**MgZnSn2O6 (R3): adjusting biaxial strain in the (0001) plane to reach a chosen mean nearest-neighbour distance**

The question here is which biaxial strain in the (0001) plane gives MgZnSn2O6 (R3) a mean nearest-neighbour distance of 2.0780 Å, within 0.0020 Å. We calculate the mean nearest-neighbour distance with PBE+D3, using CP2K. The calculations are possible at -2, -1, 0, +1 and +2 % and at no other setting.

We start at 0 % and obtain 2.0577 Å. The current value is too low, and stretching a crystal usually moves its atoms apart. The next setting is therefore +2 %. It returns 2.0782 Å. This meets the target of 2.0780 Å within the tolerance, and the search finishes after two runs. An interpolation between the runs gives about +1.98 % as the setting for exactly 2.0780 Å.